### Selecting a crystal from crystals that contain aluminium by its effective hole mass

The aim is to find, among 11 crystals that contain aluminium, a crystal with an effective hole mass of 0.50 mₑ, accepted within 0.07 mₑ. Each candidate is calculated separately with PBE+D4, using CP2K 2026.2.

Previous calculations have determined the minimum direct gap of each candidate. These values are collected in the table below.

| candidate | minimum direct gap (eV) |
|---|---|
| LiAlO2 (R-3m) | 6.5 |
| AlP (wurtzite) | 2.5 |
| AlGaAg2O4 (Pc) | 0.7 |
| AlBN2 (P3m1) | 5.1 |
| Al4BiSb3 (P-4m2) | 1.1 |
| AlGa7As7P (Cm) | 0.6 |
| Al3SbAs2 (Cm) | 0.8 |
| AlGa2InAs4 (P-4m2) | 0.4 |
| Al2InSb2As (P3m1) | 0.3 |
| Al2PN (Pmc2_1) | 0.8 |
| AlGaCl6 (C2) | 3.7 |

Earlier results for crystals that contain aluminium show that those with a larger minimum direct gap mostly have a larger effective hole mass. The next candidate is chosen with this in mind.

The first candidate is AlGa7As7P, with a calculated effective hole mass of 0.12 mₑ.

Because the value is too low, the search turns to Al4BiSb3, which has a larger minimum direct gap (1.1 eV). The calculation gives 0.14 mₑ.

The result is below the target. The search therefore moves to a crystal with a larger minimum direct gap, AlP (2.5 eV), which gives 0.45 mₑ.

This value matches 0.50 mₑ within the tolerance, so this crystal is the one that was looked for.